# A crystal with a set mean nearest-neighbour distance, sought among crystals that contain aluminium

Sought: which of 16 crystals that contain aluminium has a mean nearest-neighbour distance of 2.719 Å, within 0.030 Å. The mean nearest-neighbour distance is calculated with PBE in CP2K 2026.2, one candidate at a time. The mean atomic mass of each candidate is already known and is listed below.

\begin{tabular}{lr}
\hline
candidate & mean atomic mass (u) \\
\hline
Al3InO6 (Cm) & 29 \\
AlBAsN (R3m) & 32 \\
Sc2AlBiO6 (R3) & 42 \\
Al2In3Sb4N (R3m) & 90 \\
TiAl2Co3 (P-3m1) & 46 \\
Al2In5Sb7 (R3m) & 106 \\
AlBP2 (P3m1) & 25 \\
VAlOs2 (Heusler) & 115 \\
GaAlP2 (P-4m2) & 40 \\
InAlN2 (Pmc2\_1) & 42 \\
Sc3Al2N5 (C2/m) & 26 \\
AlIn5Sb3N3 (Pm) & 84 \\
AlIn4Sb2P3 (Cm) & 82 \\
Al5PtW2 (P4/mmm) & 87 \\
Al2O3 (R-3) & 20 \\
InAlSb2 (Pmn2\_1) & 96 \\
\hline
\end{tabular}

The choice was guided by earlier results for crystals that contain aluminium: where the mean atomic mass is higher, the mean nearest-neighbour distance is mostly larger as well. Al2In5Sb7 is calculated first. Its mean nearest-neighbour distance comes out as 2.805 Å. Above target, so the next candidate has a lower mean atomic mass: InAlSb2 at 96 u, giving 2.739 Å. The crystal sought has been found.